**SiPbP2 (P3m1): pressure needed for a given mean nearest-neighbour distance**

SiPbP2 (P3m1), mean nearest-neighbour distance. Want 2.322 Å, within 0.002 Å. Will scan pressure. PBE+D3(BJ) calculations in GPAW. Settings are limited to 0, 2, 4 and 8 GPa. Other values cannot be run.

Initial setting 0 GPa. Got 2.350 Å. The result is too high. From physics, pressure usually brings the atoms closer together. So the search goes to 4 GPa. It gives 2.322 Å. This meets the target of 2.322 Å. Done after two runs.